For HfSeS (R3m), the strain along [1-100] under uniaxial stress giving a transverse strain of 0.68 % within 0.06 % is located with PET-OMat-S+D3(BJ) calculations in UPET. Computations were restricted to -2.4, -1.2, +1.2 and +2.4 %.

Starting at −1.2 %, the result is 0.33 %.

−2.4 % is chosen next because the value is too low and a crystal that is stretched in one direction usually shrinks across it. It gives 0.72 %.

This meets the target within tolerance, which ends the search.

Between the runs, interpolation gives about −2.28 % for exactly 0.68 %.